Finding the pressure that gives BiFeO3 (R3c) a set change in volume per atom

We want the pressure at which the change in volume per atom of BiFeO3 (R3c) reaches −3.952 %, within 0.300 %. PBEsol calculations in the unnamed plane-wave code answer this. Our data set gives results at 2.5, 5, 7.5 and 10 GPa only.

At 10 GPa the calculation gives −7.321 %. With the first run placed at the extreme end of the range and its result too low, the search could only move in one direction. 7.5 GPa was therefore tried next, giving −5.750 %. The linear estimate from the last two runs is about 4.6 GPa. The nearest setting we can use is 5 GPa. The result is −4.043 %. This meets the target of −3.952 %. The search ends.